**Finding the share of S replaced by Se that gives KNaH2S2 (Pm) a chosen volume per atom**

The question here is which share of S replaced by Se brings the volume per atom of KNaH2S2 (Pm) to 20.4 Å³, with a tolerance of 0.1 Å³. The runs were done with r2SCAN in VASP. Only the settings 0, 25, 50, 75 and 100 % are available for runs.

The first run, at 75 %, gives 22.6 Å³. We are above the target and cannot yet tell which way to move, so we run at 50 %. The result is 22.4 Å³. We are closer, but not there yet. Going further, to 25 %, gives 21.0 Å³. The step helped but did not go far enough. At 0 %, further along, the result is 20.4 Å³. This meets the target of 20.4 Å³ within the tolerance, so no further runs are needed. In total the search took four runs.